Which of 11 crystals that contain titanium has a maximum zone-centre phonon frequency without LO shift of 425 cm⁻¹, within 20 cm⁻¹? The maximum zone-centre phonon frequency without LO shift is calculated with PBEsol in VASP 6.6.1 for one candidate at a time. Earlier calculations give the volume per atom of each candidate, as listed below.

```
candidate          volume per atom (Å³)
TiAlIrRu (F-43m)                  13.75
Sr2HfTiO6 (Amm2)                  12.94
TiSi3O8 (C2/m)                     8.47
Ti2NbN3 (P-3m1)                    9.71
ZrTiSi2 (P2_1/m)                  15.99
TiNbCN (P-6m2)                    11.98
Ti3AlRu2 (P4/mmm)                 14.62
TiAl3 (P4/mmm)                    16.12
TiNb2N3 (P-6m2)                   10.28
HfTi2N3 (C2/c)                    10.07
ZrTiSn2O6 (Pmm2)                  13.52
```

For crystals that contain titanium, previous results indicate that the maximum zone-centre phonon frequency without LO shift is mostly lower where the volume per atom is larger. The search uses this to select candidates.

The search starts with HfTi2N3, which gives 660 cm⁻¹. Too high a result calls for a larger volume per atom. The choice falls on Sr2HfTiO6, whose volume per atom is 12.94 Å³, and it gives 782 cm⁻¹. The result for Sr2HfTiO6 moved away from the target, against the rule of thumb, so the volume per atom is not all that counts. The search goes on. Since the value is too high, ZrTiSi2 is chosen next for its larger volume per atom of 15.99 Å³. It yields 429 cm⁻¹. The value matches 425 cm⁻¹ within the tolerance, so this is the crystal sought.